Using CP2K with PBE+D3, we search for the biaxial strain in the (001) plane at which the band gap of Sr4P2O (I4/mmm) equals 1.14 eV to within 0.01 eV. We are restricted here to a fixed set of settings, namely 0, +1.5, +3 and +4.5 %.

At 0 %, the first calculation yields 1.24 eV. Too high at the first, end-of-range setting. That leaves settings on one side only. The next, +1.5 %, gives 1.14 eV. This value is close enough to the target, so the search is finished.